### Which strain along [010] under uniaxial stress gives AlCuBr2Cl2 (Cm) the uniaxial stress we want?

At which strain along [010] under uniaxial stress does the uniaxial stress of AlCuBr2Cl2 (Cm) reach −0.648 GPa, to within 0.100 GPa? Calculations with PBE+D3(BJ) in VASP 6.6.1 can answer that. Runs are possible at -2, -1, +1 and +2 %, and at no other settings.

The first run, at +2 %, gives 1.256 GPa. It is well established that more stretching needs more tensile stress. Given that the current value is too high, −1 % is the natural next choice, and it yields −0.713 GPa. That is within the tolerance, so the search ends after two runs. For exactly −0.648 GPa, interpolation between the runs gives a setting of about −0.90 %.